### Screening crystals of three elements for a chosen minimum direct gap

Our goal is to find, among 14 crystals of three elements, a crystal with a minimum direct gap of 6.89 eV, to within 0.20 eV. The minimum direct gap is calculated with PBEsol0 in VASP 6.6.1, one candidate at a time. We took the structures as relaxed with r2SCAN and did not relax them again. For every candidate we already know the mean atomic mass, listed below.

| candidate | structure | mean atomic mass (u) |
|---|---|---|
| AlIn4As5 | R3m | 86.1 |
| InCuTe2 | I-42d | 108.4 |
| BaTiO3 | P4mm | 46.6 |
| LuInO3 | R-3 | 67.6 |
| Hg4Se3S | P-43m | 133.9 |
| V2MoO8 | Cmm2 | 29.6 |
| GaIn3N4 | Pm | 58.8 |
| CuBiF4 | R-3m | 58.1 |
| Si3GeO8 | Cmmm | 23.7 |
| MgZn2Te3 | Cm | 89.6 |
| Cu7AgO4 | C2/m | 51.4 |
| NaCu7O4 | C2/m | 44.3 |
| BaTiO3 | R3m | 46.6 |
| B2AsP | Cm | 31.9 |

To choose the next candidate, we lean on earlier results for crystals of three elements, which show that those with a higher mean atomic mass mostly have a smaller minimum direct gap. Starting with BaTiO3 (R3m), the minimum direct gap is 4.76 eV. This is below the target. The next crystal is Si3GeO8, whose mean atomic mass of 23.7 u is lower. It gives 6.88 eV. This is the crystal we were looking for, so the search ends here.